The task is to pick out, from 9 crystals that contain arsenic, one with a band gap of 1.918 eV within 0.030 eV. The candidates are calculated singly with G0W0@PBE in VASP. For the geometry, we relied on structures relaxed earlier with PBEsol. For guidance we have the mean atomic mass of all candidates, as follows:

```
candidate	structure	mean atomic mass (u)
Al4AsP3	P-43m	34.47
Ga2InAsP2	I-4m2	65.19
Ga4AsP3	Amm2	55.84
AlGaAsP	Pmc2_1	50.65
Al4Sb2AsP	Pmm2	57.17
GaBAs2	P-4m2	57.59
Al4Sb2AsP	P-42m	57.17
B3AsP2	Pmm2	28.22
Ga4As3P	Pmm2	66.83
```

In earlier results for crystals that contain arsenic, those with a higher mean atomic mass have tended to show a smaller band gap, and we use that to choose the next candidate.

The first candidate is Ga4As3P, and it gives 1.605 eV. Too low. Going to a lower mean atomic mass, we tried Ga4AsP3 (55.84 u) and got 1.928 eV. This crystal meets the target of 1.918 eV, which completes the search.